**Worked problem: a target Debye temperature among crystals of three elements**

From 11 crystals of three elements, find one with a Debye temperature of 455 K, to within 10 K. Candidates are calculated singly with SevenNet-l3i5 in SevenNet. The table gives the known mean atomic mass of the candidates:

| candidate | mean atomic mass (u) |
|---|---|
| MgTiO3 (cubic perovskite) | 24.03 |
| Co3Ni3Cu2 (P4mm) | 60.00 |
| ZrTiO2 (P-6) | 42.77 |
| SnPb3Te4 (Pm-3m) | 156.34 |
| Cd6Se5S (R3) | 91.78 |
| W3P2N (P-62c) | 104.58 |
| GeCO4 (I-4) | 24.77 |
| Ta2Nb3P5 (C2/m) | 79.55 |
| LuPd4P2 (P4_2/mnm) | 94.66 |
| Fe2NiRu (P2/m) | 67.86 |
| CdHg4Se5 (Imm2) | 130.96 |

Among crystals of three elements, a higher mean atomic mass has mostly gone with a lower Debye temperature in earlier results, so the search uses this as a guide.

1. Starting with GeCO4, the result is 470 K.
2. Above the target: a higher mean atomic mass is needed, and ZrTiO2, at 42.77 u, gives 544 K.
3. The rule of thumb fails for ZrTiO2, whose result moved away from the target. Since mean atomic mass does not settle it alone, the search goes on. To bring the value down, Fe2NiRu is taken next, since its mean atomic mass is higher (67.86 u). The result is 377 K.
4. By a linear estimate from the last two results, the target lies at a mean atomic mass near 56.14 u. Closest among the rest is Co3Ni3Cu2, at 60.00 u, which gives 449 K.

That matches the target of 455 K, and the search stops after four runs.